We look for the pressure at which Sr2Al5Ga3 (P2) has a density of 4.00 g/cm³. A result within 0.01 g/cm³ of this counts as a match. All runs use PET-OMat-S in UPET. The settings available to us are limited to 0, 1, 2, 3 and 4 GPa, so the search has to stay within these values.

To start, we run the calculation at 0 GPa. It gives 3.92 g/cm³.

At this point the result is too low. Here a basic fact helps us: pressure raises the density. Following it, we choose 1 GPa for the next run and obtain 4.00 g/cm³.

This is within the tolerance, so we stop. In total the search needed two runs.